The aim was to find which of 13 crystals that contain aluminium has an elastic constant C44 of 21.91 GPa to within 4.00 GPa. Candidates were calculated one after another with the unnamed code at the PBE level.

Values of the formation energy are available from earlier calculations for all candidates and are collected in the following table.

| candidate | structure | formation energy (eV/atom) |
|---|---|---|
| AlBPN | P3m1 | −0.744 |
| Sc2AlN3 | R3 | −1.528 |
| AlInCu2O4 | P-3m1 | −1.476 |
| ScAlGaBiO6 | R3 | −2.286 |
| ZnAlGaSe4 | I-4 | −0.740 |
| AlGaIn2Se6 | R3 | −0.524 |
| Al2CoCu | Heusler | −0.367 |
| Ti2AlN3 | P6_3mc | −1.274 |
| Sc4AlN5 | I4/mmm | −1.685 |
| Al4P3N | R3m | −0.577 |
| Al2Pt | I4/mmm | −0.718 |
| Al3InO6 | R3 | −2.563 |
| Al4As2S3 | P-6m2 | −0.453 |

For crystals that contain aluminium, earlier results indicate that the elastic constant C44 is mostly lower when the formation energy is higher. This relation was applied in selecting the candidates.

The first candidate was Al4As2S3, for which an elastic constant C44 of 0.92 GPa was obtained.

Since the value fell short of the target, AlBPN, with a lower formation energy of −0.744 eV/atom, was calculated next, yielding 80.40 GPa.

Fitting a straight line to the last two results pointed to a formation energy of about −0.530 eV/atom. Next was AlGaIn2Se6, with −0.524 eV/atom, the nearest available. Result: 13.35 GPa.

According to a linear estimate, the target corresponded to a formation energy of about −0.552 eV/atom. The next candidate was Al4P3N (−0.577 eV/atom), which gave 42.20 GPa.

The search was ended without a match after four runs. From the results obtained and the rule used to guide the search, the wanted crystal would be expected to have a formation energy between −0.577 eV/atom and −0.524 eV/atom, but none of the untried candidates falls within this interval. The closest value was found for AlGaIn2Se6, at 13.35 GPa.